## Tuning the effective hole mass of HfO2 (P4_2/mnm) by strain along [110] under uniaxial stress

The question is at which strain along [110] under uniaxial stress the effective hole mass of HfO2 (P4_2/mnm) reaches 1.904 mₑ, within 0.010 mₑ. I answer it with PBEsol calculations in PySCF 2.15.1. Runs are available only at 0, +1, +2 and +3 %.

My first setting was 0 %, which gives 1.839 mₑ. I began at one end of the available settings. The value was too low, so the only settings left to try were on one side, and I continued with +2 %. It gave 1.925 mₑ.

The results at 0 % and +2 % lie on either side of the target, so the next setting is +1 %. It yields 1.877 mₑ. No setting meets the target. The target of 1.904 mₑ lies between the results for +1 % and +2 %, which are neighbours, but neither is within tolerance. The closest is +2 % with 1.925 mₑ. A straight line between the two results reaches 1.904 mₑ at about +1.6 %.